Search over share of Ti replaced by Nb for the wanted mean nearest-neighbour distance of TiC (rock salt)

For TiC (rock salt), we are looking for the share of Ti replaced by Nb that gives a mean nearest-neighbour distance of 2.1455 Å within 0.0040 Å. Each run is a PBEsol calculation in VASP. We can carry out the calculations at 0, 33.3, 66.7 and 100 %, and at no other settings.

The first run, at 33.3 %, gives 2.1574 Å. That is too high, and one run doesn't tell us which way to go, so we tried 100 % next. It gives 2.2233 Å. Since the last step went the wrong way, the next run is at 0 %, on the other side. It comes out at 2.1471 Å. That is within the tolerance, so the search ends here after three runs.

Below is the complete list of runs, kept in the order they were made.

| share replaced (%) | mean nearest-neighbour distance (Å) |
|---|---|
| 33.3 | 2.1574 |
| 100 | 2.2233 |
| 0 | 2.1471 |